## Picking from crystals of space group P4/mmm by Debye temperature

Search among 11 crystals of space group P4/mmm for a Debye temperature of 287.09 K, tolerance 20.00 K. Each candidate run separately with MACE-MPA-0 in MACE.

Mean nearest-neighbour distance of the candidates, from earlier calculations:

| candidate | mean nearest-neighbour distance (Å) |
|---|---|
| NbCo2Rh | 2.645 |
| VNiPt | 2.418 |
| ZrHf5N6 | 2.256 |
| GeSnSeS | 2.850 |
| Ta2NbRu3 | 2.724 |
| Cu2AgAuSn2 | 2.734 |
| CaRhSO2 | 2.244 |
| Co2NiRu | 2.552 |
| HfTi2NbN4 | 2.142 |
| SrCdO2 | 2.493 |
| MgNbC2 | 2.231 |

Earlier results on crystals of space group P4/mmm: as the mean nearest-neighbour distance rises, the Debye temperature mostly falls. A larger mean nearest-neighbour distance usually means a lower Debye temperature. This guides which candidate to try.

Began with GeSnSeS, which gives 255.95 K. Under target, so smaller mean nearest-neighbour distance next. Candidate Cu2AgAuSn2, mean nearest-neighbour distance 2.734 Å. Result: 168.04 K. Wrong direction with Cu2AgAuSn2, despite its mean nearest-neighbour distance. Keep searching. Under target, so smaller mean nearest-neighbour distance next. Candidate Co2NiRu, mean nearest-neighbour distance 2.552 Å. Result: 502.99 K. From the last two results, a straight line points to a mean nearest-neighbour distance of about 2.669 Å. Ran NbCo2Rh (2.645 Å): 474.02 K. Too high. Next comes Ta2NbRu3, whose mean nearest-neighbour distance is larger at 2.724 Å. Its result is 278.12 K. So this crystal meets the target of 287.09 K. Search finished after five runs.